### What biaxial strain in the (001) plane gives GaP (zinc blende) the density we want?

At which biaxial strain in the (001) plane does the density of GaP (zinc blende) reach 4.32 g/cm³, give or take 0.01 g/cm³? Calculations with PET-OMAD-S+D3(BJ) in UPET 0.3.1 can answer that. Only -1, -0.5, 0, +0.5 and +1 % are available as settings for the runs.

The search opens at 0 %, with a result of 4.28 g/cm³. Physics gives a clear hint here, since stretching a crystal usually lowers its density. As the value so far is too low, the next step is -1 %, which yields 4.32 g/cm³. This is close enough to the target of 4.32 g/cm³, and the search stops.